**A worked example: setting the volume per atom of TaWC2 (P4/mmm) through the biaxial strain in the (001) plane**

Here the aim is to adjust the biaxial strain in the (001) plane until the volume per atom of TaWC2 (P4/mmm) comes within 0.030 Å³ of 11.020 Å³. Each run is a calculation with PBEsol in Quantum ESPRESSO 7.5. Only the settings -1.2, 0, +1.2 and +2.4 % are available for the calculations.

The first run, at 0 %, gives 10.581 Å³. The value so far is too low. We know that stretching a crystal usually gives it more volume, so the next setting to try is +2.4 %. It gives 11.012 Å³. This completes the search: +2.4 % gives 11.012 Å³, which meets the target. It took two runs in all.